Setting the pressure to reach a chosen lattice parameter c in SiC (P6_3mc)

We want to find the pressure at which the lattice parameter c of SiC (P6_3mc) reaches 9.93 Å, within 0.01 Å. We answer this with calculations using PBEsol in Quantum ESPRESSO. Only the following settings are possible for the runs: 0, 4, 8 and 12 GPa.

The first result, at 0 GPa, is 10.07 Å.

The result was too high, so the setting had to change. From physics, pressure usually shortens the lattice parameters. This points to 4 GPa, which gave 10.02 Å.

Fitting a straight line to the last two runs, we expect the target at about 11.2 GPa. We run at 12 GPa, as close as we can get. The result is 9.91 Å.

One of the runs at 4 GPa and 12 GPa is too high and one is too low. So we choose 8 GPa, between them. The result is 9.96 Å.

The search ends without a match. The target is 9.93 Å. The results for 8 GPa and 12 GPa lie on either side of it, but neither is close enough. The best is 12 GPa, which gave 9.91 Å. Linear interpolation puts the target at about 10.4 GPa.